Calculations with PET-OMat-S in UPET were used to find the pressure giving MnB (Pnma) a lattice parameter a of 5.437 Å, within 0.002 Å. Only the settings 0, 1.5, 3 and 4.5 GPa were available for the runs.

At 0 GPa, the first run gave 5.469 Å.

The next setting, 3 GPa, was chosen on the side indicated by the fact that pressure usually shortens the lattice parameters, as the value so far was too high. It gave 5.438 Å.

That met the target of 5.437 Å within the tolerance, so the search stopped.